Screening the volume per atom of crystals of space group P4/m

To find a crystal with a volume per atom of 46.827 Å³ within 0.800 Å³ among 10 crystals of space group P4/m, candidates are calculated one after another with SevenNet-0 in SevenNet 0.13.0. The table gives the known mean atomic mass of every candidate.

| candidate | mean atomic mass (u) |
|---|---|
| Al5Co4Ni | 42.9 |
| Sr4Zr2SnPbO12 | 52.5 |
| LaCeB4C4 | 37.0 |
| Rb4BrClF2 | 61.9 |
| Sr2HfSnO6 | 56.8 |
| La4InSi4Sn | 90.2 |
| MnFeMo4B4 | 53.8 |
| Cs2CdSnI6 | 125.8 |
| La4InGe4Sn | 108.0 |
| La4InSnPb4 | 161.8 |

Earlier results show a trend among crystals of space group P4/m: the mean atomic mass and the volume per atom mostly rise together, so a higher mean atomic mass points to a larger volume per atom. The candidates are chosen accordingly.

1. Calculation starts with Rb4BrClF2, whose volume per atom comes out at 30.641 Å³.
2. A value that is too low calls for a higher mean atomic mass, so Cs2CdSnI6, whose mean atomic mass is 125.8 u, is calculated next, giving 46.486 Å³.

This crystal meets the target of 46.827 Å³, so the search ends after two runs.